## Finding the pressure at which ScTaO4 (Cmc2_1) reaches a target volume per atom

Question: at which pressure does the volume per atom of ScTaO4 (Cmc2_1) reach 11.7 Å³, within 0.1 Å³? Calculations with MACE-MPA-0 in MACE answer it. Runs are possible only at 0, 5, 10 and 15 GPa.

A run at 0 GPa opens the search with 13.0 Å³. The value so far is too high. Since pressure lowers the volume per atom, the next run uses 5 GPa. It gives 12.5 Å³. A straight line through the last two results puts the target at roughly 13.0 GPa. At 15 GPa, the nearest setting available, the value is 11.7 Å³. This meets the target of 11.7 Å³ within the tolerance, and the search stops.